We want to find, among 12 crystals that contain oxygen, one with an elastic constant C44 of 33.6 GPa, give or take 4.0 GPa. I calculate the elastic constant C44 with PBEsol in VASP for one candidate after the other.

From earlier calculations, the formation energy of each candidate is already known. Here they are:

```
candidate         structure  formation energy (eV/atom)
MgO             zinc blende                      −2.671
Rb2TaNbO6            P4/mmm                      −2.625
Li7BiO6                  R3                      −1.744
Al6TeO12                R-3                      −2.622
CaWO3      cubic perovskite                      −2.375
YAl2InO6              P-3m1                      −2.857
LaScAl2O6             P-3m1                      −3.200
AlNO4                   I-4                      −1.153
Na2NbVO6              Fm-3m                      −2.406
LiBiO3                  R3c                      −1.309
CaZn5O6                  R3                      −1.717
YAlGaInO6                R3                      −2.575
```

The choice was guided by earlier results for crystals that contain oxygen, where those with a higher formation energy mostly had a lower elastic constant C44.

I started with Li7BiO6, which gave 61.4 GPa.

That is too high, so the next candidate has a higher formation energy: LiBiO3, with −1.309 eV/atom. It gave 80.0 GPa.

The result for LiBiO3 did not follow the rule of thumb and moved away from the target. The formation energy is clearly not the only thing that matters, so I kept going. Since the result is above the target, I moved to a higher formation energy and took AlNO4 (−1.153 eV/atom), which gave 33.1 GPa.

Since that is close enough to 33.6 GPa, this crystal is the one the search was meant to find, and the search ends after three runs.